### A target mean nearest-neighbour distance among crystals of three elements

The question is which of 14 crystals of three elements has a mean nearest-neighbour distance of 2.529 Å, to within 0.060 Å. Candidates are calculated one after the other with PBE in VASP 6.6.1. The table below lists the candidates together with their mean atomic mass, which is already known.

\begin{tabular}{lr}
\hline
candidate & mean atomic mass (u) \\
\hline
TaInSe2 (P-6m2) & 113.43 \\
Ti3SiO8 (Immm) & 24.97 \\
Cd3TeSe2 (Cmc2\_1) & 103.80 \\
CdHg4Te5 (I-4m2) & 155.28 \\
BaVS3 (P6\_3/mmc) & 56.89 \\
Rb5AuSb2 (R-3m) & 108.48 \\
Ga3Sb2P (Imm2) & 80.61 \\
Ge4SeS3 (Pm-3m) & 58.21 \\
In2BN3 (P6\_3mc) & 47.08 \\
Cd2TeS (R3m) & 96.12 \\
CsNaSe (P4/nmm) & 78.29 \\
Ag2RhRu (P4/mmm) & 104.93 \\
CaMgF4 (P4/mmm) & 23.40 \\
Hf2Ta5C7 (I4/mmm) & 96.13 \\
\hline
\end{tabular}

In crystals of three elements, the mean nearest-neighbour distance has mostly increased with the mean atomic mass in earlier results. The search relies on this tendency when choosing candidates. The calculation begins with Cd2TeS and yields 2.645 Å. The result is above the target. Moving to a lower mean atomic mass leads to Ga3Sb2P, whose mean atomic mass is 80.61 u. The calculation gives 2.493 Å. This crystal meets the target of 2.529 Å within the tolerance. Two runs were needed in total.